### Finding the biaxial strain in the (0001) plane that gives GeTe (R3m) a chosen in-plane stress

For GeTe (R3m), an in-plane stress of -1.9 GPa is targeted, with a tolerance of 0.2 GPa. The biaxial strain in the (0001) plane is varied, and each setting is calculated with PBE in CP2K 2026.2. The available runs cover the settings -2, -1, +1 and +2 %. No other setting can be run.

Starting at +1 %, the calculation returns 0.9 GPa. The last result was too high. The correction follows from the fact that more stretching needs more tensile stress. The next run was made at -1 %. This gave -0.9 GPa. The last two runs suggest, by a linear estimate, a setting of about -2.1 %. The closest available one is -2 %. It gives -1.8 GPa. The target was -1.9 GPa, and this result lies within the tolerance. The search therefore ends.